## Screening crystals of space group R3m for a target minimum direct gap

Among 12 crystals of space group R3m, we want one with a minimum direct gap of 0.6 eV, accepting a deviation of up to 0.1 eV. The candidates are run one by one with PBEsol+D3(BJ) in SIESTA 5.4.2. We did not relax the structures with the same method. They had been relaxed with PBE before these calculations. The following table lists the mean atomic mass of each candidate, known before the search.

| candidate | mean atomic mass (u) |
|---|---|
| AlInAs2 | 73 |
| Zn3GeO4 | 42 |
| AlInHgO4 | 58 |
| Mg2SeS | 40 |
| ZnSiN2 | 30 |
| Si7SnC8 | 26 |
| GaInAsP | 73 |
| Al3GaInAs5 | 64 |
| SiC | 20 |
| ZnS | 49 |
| AlInCdO4 | 45 |
| GaInP2 | 62 |

Earlier results for crystals of space group R3m show that those with a higher mean atomic mass mostly have a smaller minimum direct gap. We use this to guide the choice of candidates.

The search begins with GaInAsP, with a minimum direct gap of 0.2 eV. That is too low, so the next candidate should have a lower mean atomic mass. We chose Al3GaInAs5, whose mean atomic mass is 64 u, and it gives 0.3 eV. From a linear estimate through the last two points, the target corresponds to a mean atomic mass near 37 u. The closest candidate left is Mg2SeS, at 40 u, which yields 2.6 eV. The last two results define a straight line that reaches the target at a mean atomic mass of about 61 u. Among those left, GaInP2 is closest (62 u), and its result is 0.6 eV. This is within the tolerance, so this crystal is the one sought.